### Tuning the band gap of WGePbO6 (P2) by pressure

At which pressure does WGePbO6 (P2) have a band gap of 3.332 eV, within 0.010 eV? We answer this question with PBE calculations in CP2K 2026.2. The calculations use crystal structures that we relax beforehand with PBEsol. The calculations are possible at 0, 0.5, 1 and 2 GPa and at no other setting.

At 2 GPa, our first run yields 3.170 eV.

I start at one end of the range, and the result falls short. This leaves settings on one side only. With 1 GPa, the value becomes 3.280 eV.

The last two runs suggest, by a straight line, that the target lies at about 0.53 GPa. We therefore run at 0.5 GPa, the closest available choice, and get 3.334 eV.

This lies within the tolerance of the target, so the search ends after three runs.